Which pressure gives HfMoCN (P-6) a lattice parameter c of 5.9075 Å, within 0.0040 Å? Calculations with MACE-MPA-0 in MACE will tell us. Our options for the calculation are 0, 4, 8 and 12 GPa. Any answer has to be one of these.

We start at 0 GPa and get 5.9362 Å.

With the value too high, and given that pressure usually shortens the lattice parameters, the next setting to try is 4 GPa. It gives 5.9077 Å. So we are within the tolerance of the target and can stop here.